Which share of Ni replaced by Cu gives NiPtGe (Pmmn) a lattice parameter c of 7.922 Å, within 0.006 Å? Runs with PET-MAD-S 1.6 in UPET 0.3.1 settle the question. Calculations are available only at the following settings: 0, 8.33, 12.5 and 25 %.

At 12.5 %, the first run yields 7.971 Å. The value is too high. With only one run the direction is unknown, so a second run follows at 8.33 %, giving 7.993 Å. A straight line through the two latest runs gives about 21.8 %. Rounded to the nearest setting, 25 %, the run yields 7.924 Å. The value falls inside the tolerance around the target, 7.922 Å, and the search ends.